### Selecting one of the crystals of space group I4/mmm that contain palladium by its Debye temperature

The task is to find, among 11 crystals of space group I4/mmm that contain palladium, one with a Debye temperature of 399.71 K ± 7.00 K. Candidates are calculated one by one with PET-OMat-S in UPET 0.3.1.

For each candidate, the volume per atom is already known from earlier calculations. The values follow.

| candidate | volume per atom (Å³) |
|---|---|
| AgPdSn | 19.276 |
| Co3Pd2Pt2 | 13.572 |
| Fe2CoPd | 12.690 |
| Li2PdH4 | 9.307 |
| Fe2PdPt5 | 14.847 |
| Ni3Pd | 12.003 |
| ZrPd7As2 | 16.911 |
| CuPdSn | 17.144 |
| Al2Ni5Pd | 11.909 |
| AlCuPd2 | 13.932 |
| Pd5Pt3 | 15.344 |

Earlier results on crystals of space group I4/mmm that contain palladium give a trend. Where the volume per atom is larger, the Debye temperature is mostly lower. The choice of candidate follows it. The search starts with Fe2CoPd, whose Debye temperature is 332.42 K. Since this falls short of the target, the search moves to a smaller volume per atom. Al2Ni5Pd has 11.909 Å³ and gives 446.82 K. By a straight line through the last two results, the target lies near a volume per atom of 12.231 Å³. Ni3Pd comes closest among the rest (12.003 Å³) and gives 401.92 K. Its value meets the target of 399.71 K. This is the crystal that was looked for.